**Picking one of the crystals that contain selenium by its effective electron mass**

This search covers 10 crystals that contain selenium. The target is an effective electron mass of 1.27 mₑ, within 0.02 mₑ. We run r2SCAN in GPAW for one candidate at a time. We did not relax the structures with the same method. The relaxation was done before, with r2SCAN+D3(BJ).

Earlier calculations provide one more number per candidate, the minimum direct gap. See the table.

| candidate | structure | minimum direct gap (eV) |
|---|---|---|
| Sb4Se3S3 | Pm | 1.20 |
| Al2TeSe | P3m1 | 1.91 |
| Al2Ga6TeSe7 | P3m1 | 1.09 |
| Sn4TeSe4S3 | P3m1 | 1.04 |
| Mo2SeS3 | Pm | 1.62 |
| Ga2In2Se3S | Cm | 1.09 |
| Ga2TeSe | P3m1 | 0.90 |
| SeO2 | Aea2 | 2.28 |
| Zr2HfSe6 | R-3 | 1.38 |
| GaSe | R3m | 1.47 |

This rule holds for crystals that contain selenium in earlier results: if the minimum direct gap is larger, the effective electron mass is mostly larger too. It guides the search.

Candidate 1 is Ga2TeSe. We get an effective electron mass of 0.14 mₑ. The result is too low. Next comes a crystal with a larger minimum direct gap. We take SeO2 (2.28 eV) and get 1.28 mₑ. This value is close enough to 1.27 mₑ. We have found our crystal.